Which of the crystals that contain aluminium has the required volume per atom

Using r2SCAN in the unnamed plane-wave code, we calculate the volume per atom of 14 crystals that contain aluminium one by one until we find a value within 0.800 Å³ of 10.771 Å³. The candidates and their known mean atomic mass are listed below.

```
candidate	structure	mean atomic mass (u)
AlGaIn2Sb4	Cm	101.7
InAlSb2	R3m	96.3
GaAlAs2	Pmn2_1	61.6
Sc3AlN4	R-3m	27.2
Ba2AlGa3O8	P3	45.6
Al2NiW	Heusler	74.1
AlCu	CsCl type	45.3
AlGa7As8	Pm	69.7
AlGa2InSbAs3	Cm	78.5
Zr3Al	Cu3Au type	75.2
TiAl2Ru	F-43m	50.7
ScAl2InN4	I-4	33.7
Al3GaIn2P6	P3m1	47.2
AlCo	CsCl type	43.0
```

We rely on a trend seen earlier for crystals that contain aluminium: where the mean atomic mass is higher, the volume per atom is mostly larger as well. This helps decide which candidate comes next.

We start with AlCu. It gives 12.918 Å³. To bring the value down toward the target, we try a lower mean atomic mass. ScAl2InN4, at 33.7 u, gives 12.497 Å³. That is above the target, so the next candidate should have a lower mean atomic mass: Sc3AlN4, whose mean atomic mass is 27.2 u. It gives 10.597 Å³. That result is within the tolerance, so this crystal is the one sought.